This search looks for the share of Ge replaced by P that gives SiGe4Sn3 (P-43m) a lattice parameter a of 5.9569 Å, allowing 0.0030 Å. All runs are done in MACE with MACE-MPA-0. The available settings are restricted to 0, 6.25, 12.5 and 25 %.

Run 1 is made at 6.25 %. Result: 5.9698 Å. The result exceeds the target, and one run gives no direction. The second run, at 0 %, yields 5.9864 Å. The last two runs define a straight line that meets the target at about 11.1 %. At 12.5 %, the nearest setting available, the result is 5.9585 Å. The result matches 5.9569 Å within the tolerance. The search ends here.

All runs are collected in the following table in chronological order.

| share replaced (%) | a (Å) |
|---|---|
| 6.25 | 5.9698 |
| 0 | 5.9864 |
| 12.5 | 5.9585 |